### Setting the biaxial strain in the (0001) plane to reach a target density in Zn4SeS3 (P3m1)

We sought the biaxial strain in the (0001) plane at which the density of Zn4SeS3 (P3m1) reaches 4.510 g/cm³, within 0.005 g/cm³. The density was calculated with PBEsol in GPAW 26.7.0. Only 0, +0.5, +1 and +1.5 % are available as settings for the runs.

The run at 0 % gives 4.543 g/cm³. The current result is too high. Because stretching a crystal usually lowers its density, the search moved to +0.5 %, which gave 4.512 g/cm³. The result is close enough to 4.510 g/cm³, so no further runs were needed.